### Pt2SiGe (Pmc2_1): choice of strain along [100] under uniaxial stress for a target transverse strain

PBEsol calculations in GPAW 26.7.0 are used to find the strain along [100] under uniaxial stress that gives Pt2SiGe (Pmc2_1) a transverse strain of 0.28 %. A result within 0.06 % counts as a match. Only -1.6, -0.8, +0.8 and +1.6 % can be used as settings.

The first calculation is done at −1.6 %. It gives 0.61 %.

The last result was too high. The choice of the next setting follows from the fact that a crystal that is stretched in one direction usually shrinks across it. That setting is +0.8 %. It yields −0.30 %.

A linear estimate from the last two runs puts the target near −0.73 %. The run is made at −0.8 %, the closest available setting. The result is 0.29 %.

The target is met at −0.8 %, where the value is 0.29 %.